To find a crystal with a band gap of 0.439 eV (within 0.040 eV) among 8 crystals that contain selenium, I ran optB88-vdW calculations in Quantum ESPRESSO 7.5, one candidate after another. These calculations start from structures relaxed earlier with PBEsol.

Here are the candidates with their mean atomic mass, which we already know:

```
candidate      structure  mean atomic mass (u)
Cd3Se2S             Imm2                  87.9
HgSe         zinc blende                 139.8
Zn3TeSeS            Imm2                  72.5
MgZnTeSe             R3m                  74.1
ScInTe2Se           P2/m                  98.8
Sr4GeTe4Se           R3m                 101.2
K3BaSe2Br         P4/mmm                  70.4
Al2CdTe2Se2         Ama2                  82.8
```

I chose candidates with one trend in mind: in earlier results for crystals that contain selenium, those with a higher mean atomic mass tend to have a smaller band gap. ScInTe2Se was calculated first and gave a band gap of 0.000 eV. Since the result is below the target, I picked MgZnTeSe, whose mean atomic mass is lower, at 74.1 u. It came out at 0.430 eV. This crystal fits the target, so no further candidates needed checking.